# Finding the biaxial strain in the (010) plane that gives CaSO4 (Cmcm) the wanted density

Goal: the biaxial strain in the (010) plane that brings the density of CaSO4 (Cmcm) to 3.17 g/cm³, within 0.01 g/cm³. Each run is a calculation with PET-MAD-S 1.6 in UPET. For reference, the settings that can be run are -4.5, -3, -1.5 and 0 %. Values in between cannot be computed directly.

First run: at 0 %, the value is 2.97 g/cm³. The value so far is too low. Since stretching a crystal usually lowers its density, the next run moves to -1.5 %, which gives 3.04 g/cm³. The straight line through the two latest points crosses the target at roughly -4.3 %. At -4.5 %, the nearest setting, the value is 3.17 g/cm³. That is close enough to the target of 3.17 g/cm³, and the search stops after three runs.